## Adjusting the pressure to obtain a target lattice parameter a for Ca2ZrSnO6 (Fm-3m)

The aim was to find the pressure at which the lattice parameter a of Ca2ZrSnO6 (Fm-3m) reached 7.88 Å within 0.01 Å. This was determined from PBEsol calculations in Quantum ESPRESSO. The grid of settings comprised 0, 5, 10, 15 and 20 GPa only.

The first run, at 5 GPa, gave 8.04 Å.

Because pressure usually shortens the lattice parameters, and the result up to that point was too high, 10 GPa was chosen next. It gave 7.97 Å.

A linear estimate from the last two runs placed the target near 16.4 GPa, so the next run was made at 15 GPa, the closest available setting. It gave 7.91 Å.

Since the previous step was in the correct direction but too small, a run at 20 GPa, further along, was carried out. It yielded 7.86 Å.

No available setting reproduced the target of 7.88 Å within the tolerance. It lay between the results for the neighbouring settings 15 GPa and 20 GPa. The better of these was 20 GPa, with 7.86 Å, and a straight line through both results crossed the target at approximately 18.0 GPa.